### Finding the strain along [0001] under uniaxial stress at which MgZnSe2 (R-3m) reaches a target minimum direct gap

The minimum direct gap of MgZnSe2 (R-3m) depends on the strain along [0001] under uniaxial stress. Using HSE06@PBE in GPAW, we search for the setting that brings it to 1.39 eV, within 0.01 eV. The geometries entering these calculations come from an earlier relaxation with PBEsol. Only the settings -3.6, -2.4, -1.2 and 0 % can be used in the calculations.

The run at 0 % serves as a starting point and gives 1.53 eV. An initial value above the target, obtained at the limit of the range, left settings on only one side to try. Next was -1.2 %: 1.50 eV. The result approached the target but did not reach it. The next run, at -2.4 %, gives 1.44 eV. According to a straight line through the last two points, the target lies at roughly -3.4 %. At -3.6 %, the nearest available setting, the value is 1.39 eV. Since this is within the tolerance, the search is complete.